Finding the biaxial strain in the (001) plane that sets the mean nearest-neighbour distance of Sr2TiRuO6 (P4/mmm)

Worked exercise: using PBEsol in VASP, determine the biaxial strain in the (001) plane for which the mean nearest-neighbour distance of Sr2TiRuO6 (P4/mmm) equals 2.068 Å to within 0.001 Å. The calculations can be carried out only at the following settings: -2.25, -1.5, -0.75 and 0 %.

Starting at 0 %, the result is 2.098 Å.

Our value is too high at this stage. Since stretching a crystal usually moves its atoms apart, the next setting to try is -0.75 %, and it gives 2.090 Å.

The straight line through the last pair of points crosses the target at about -2.81 %, so the next run is at -2.25 %, the nearest setting. It yields 2.068 Å.

With 2.068 Å at -2.25 %, the target of 2.068 Å is met. In total three runs were needed.